### Selecting from crystals that contain barium by mean nearest-neighbour distance

The question is which of 9 crystals that contain barium has a mean nearest-neighbour distance of 2.1423 Å to within 0.0300 Å. The mean nearest-neighbour distance is obtained candidate by candidate from r2SCAN calculations in the unnamed code. What we know beforehand is the mean atomic mass of every candidate, listed here:

```
candidate      structure  mean atomic mass (u)
Ba2SiGeO6          Fm-3m                 47.14
Ba6GaBiO2         P4/mmm                113.47
BaHfTi2O7           Imma                 47.60
Ba3GaO5           I4/mcm                 62.41
Ba2GeO4           I4/mmm                 58.76
BaCaTiRuO6          Pmmm                 42.23
Ba4Hf2TiNbO12     I4/mmm                 61.95
BaMo3Te3          P6_3/m                115.43
Ba2ZrGeO6          Fm-3m                 53.45
```

Earlier results for crystals that contain barium show that those with a higher mean atomic mass mostly have a larger mean nearest-neighbour distance, and we use this to guide the choice of the next candidate.

The search starts with Ba4Hf2TiNbO12, for which the result is 2.2014 Å.

The result is too high, so we pick Ba2GeO4, which has a lower mean atomic mass of 58.76 u. Its calculation gives 2.1531 Å.

We have therefore found the crystal in question and can stop here.